The goal is a volume per atom of 12.05 Å³ for Mg2CrMoO8 (Amm2), within 0.01 Å³, by adjusting the strain along [100] under uniaxial stress. The runs below were done with LDA+U in SIESTA. Only the following settings can be run: -2.25, -1.5, -0.75 and 0 %.

The first run, at −2.25 %, gives 11.94 Å³. So far the result is too low, and because stretching a crystal usually gives it more volume, the search moves to −1.5 %. That run gives 11.99 Å³. From a straight line through the two most recent results, the target should be at about −0.60 %. The run at −0.75 %, as close as possible to that, gives 12.05 Å³. That falls within the tolerance around the target, which ends the search.